The question here is at which thickness of a film with (010) faces the mean nearest-neighbour distance of VWSi2Ge2 (Cmmm) reaches 2.5768 Å, within 0.0020 Å. It is answered with PBE calculations in GPAW 26.7.0. Calculations for this entry are available only at 4, 8, 12 and 16.1 Å.

Starting at 16.1 Å, the calculation gives 2.5865 Å. Too high at the extreme setting, so the next run moves inward. At 12 Å the result is 2.5778 Å. The value is close enough to the target of 2.5768 Å, which ends the search after two runs.